For TaNbW2 (P2/m), runs with MACE-MPA-0 in MACE search for the biaxial strain in the (001) plane that brings the in-plane stress to 6.68 GPa, within 0.70 GPa. At settings other than -2, -1, +1 and +2 %, no runs can be done.

A first calculation at -1 % returns -3.38 GPa. Next is +2 %, chosen because more stretching needs more tensile stress and the value so far is too low. It gives 6.53 GPa. The target of 6.68 GPa is met within the tolerance, and the search is complete after two runs.